We search for the biaxial strain in the (111) plane at which the volume per atom of SrO (rock salt) reaches 17.13 Å³ within 0.02 Å³, computing each run with PET-MAD-S 1.6+D3(BJ) in UPET 0.3.1. The setup permits runs at -1, -0.5, 0, +0.5 and +1 %. No intermediate or further settings enter the calculation.

Starting at 0 %, we find 17.02 Å³. The current value is too low. Since stretching a crystal usually gives it more volume, the search moves to +1 %, which gives 17.23 Å³. From a linear estimate through the last two points, the target lies at about +0.52 %. At the nearest setting, +0.5 %, we find 17.12 Å³. The result meets the target of 17.13 Å³ within the tolerance, so the search stops here.